## Searching crystals of space group Cmmm that contain selenium for a given maximum zone-centre phonon frequency without LO shift

There are 10 candidates, all crystals of space group Cmmm that contain selenium. The goal is a maximum zone-centre phonon frequency without LO shift of 246.4 cm⁻¹, with a tolerance of 3.0 cm⁻¹. Calculations use PET-OMat-S in UPET, one crystal at a time. The table lists the volume per atom for each candidate. The values come from earlier calculations.

| candidate | volume per atom (Å³) |
|---|---|
| NbAlSe2O2 | 15.913 |
| Hf3PbSe8 | 27.961 |
| ZrSnSe4 | 27.809 |
| Pb4SeS3 | 27.816 |
| HfTiSe4 | 24.718 |
| Ge3PbSe8 | 26.344 |
| TaVSe4 | 22.746 |
| HfVSe4 | 23.820 |
| TiSnSe4 | 25.799 |
| Mg3PbSe2S2 | 21.943 |

Among crystals of space group Cmmm that contain selenium, a larger volume per atom mostly goes with a lower maximum zone-centre phonon frequency without LO shift. Earlier results show this. The choice of candidate follows it.

The first candidate is HfVSe4. Its maximum zone-centre phonon frequency without LO shift comes out at 267.0 cm⁻¹. The result exceeds the target. So the search moves to a larger volume per atom, picking HfTiSe4 (24.718 Å³). The result is 285.5 cm⁻¹. Against expectation, HfTiSe4 moved the result away from the target. The volume per atom does not explain everything. Next, because the value is too high, comes TiSnSe4, whose volume per atom of 25.799 Å³ is larger. Its result is 246.0 cm⁻¹. This is the crystal that was looked for. The search took three runs.